# Hf2GeSnO8 (Immm): locating a target volume per atom as a function of biaxial strain in the (100) plane

For Hf2GeSnO8 (Immm), the biaxial strain in the (100) plane yielding a volume per atom of 12.00 Å³ to within 0.01 Å³ is sought. PBE calculations with CP2K are used for this purpose. Only the settings -0.5, 0, +0.5 and +1 % were accessible to the calculations.

At +1 %, a value of 12.17 Å³ is obtained. +0.5 % was tried next, because the value so far was too high and stretching a crystal usually gives it more volume. It gave 12.08 Å³. The target is estimated at roughly +0.06 % by a straight line through the last two points. The calculation is performed at the nearest available setting, 0 %, giving 12.00 Å³. This result is within the tolerance, so the search was concluded.